The question here is which of 9 films that contain sulfur has an ionisation energy of 4.7 eV, to within 0.1 eV. I calculated the ionisation energy of the candidates one after another with LDA, using CP2K 2026.2. Earlier calculations provide the mean nearest-neighbour distance for each of the candidates. These values are collected in the table below.

```
candidate	crystal structure	film	mean nearest-neighbour distance (Å)
CaSO4(100)	Cmcm	3.5 Å	1.6243
Zn2SeS(11-20)	R3m	7.8 Å	2.2852
PbS(110)	rock salt	8.3 Å	2.6832
ZnS(10-10)	wurtzite	6.6 Å	2.2248
Zn7Al7As2P5S7(11-20)	–	13 Å, As at the surface	2.2990
Ga2Cu2Te3S(110)	–	8 Å, S at the surface	2.3952
Zn3Cd2Se2S3(11-20)	R3m	7.9 Å	2.3294
AlTlSeS(11-20)	R3m	7.3 Å	2.5042
CdBiS2Cl(001)	Pnma	6.3 Å	2.5929
```

Within films that contain sulfur, earlier calculations show that the ionisation energy mostly moves against the mean nearest-neighbour distance, such that a larger mean nearest-neighbour distance means a lower ionisation energy. The search followed this trend. My first calculation was for Zn2SeS(11-20), giving 5.9 eV. Since the result is above the target, the next candidate was PbS(110), with a larger mean nearest-neighbour distance of 2.6832 Å. This gave 4.7 eV. This matches the target of 4.7 eV within the tolerance, so the search ended here after two runs.